CdHgTeS (P2): reaching a target volume per atom by varying the biaxial strain in the (100) plane

The volume per atom of CdHgTeS (P2) depends on the biaxial strain in the (100) plane. We look for the biaxial strain in the (100) plane that gives 29.1 Å³, within 0.1 Å³. For this we run PBE calculations in CP2K. The runs are limited to -1.5, 0, +1.5 and +3 %.

The first run is at 0 %. It gives 28.6 Å³.

The last result was too low. The next step follows from the fact that stretching a crystal usually gives it more volume. We therefore try +1.5 %. The run gives 29.1 Å³. The tolerance is met. The search took two runs in total.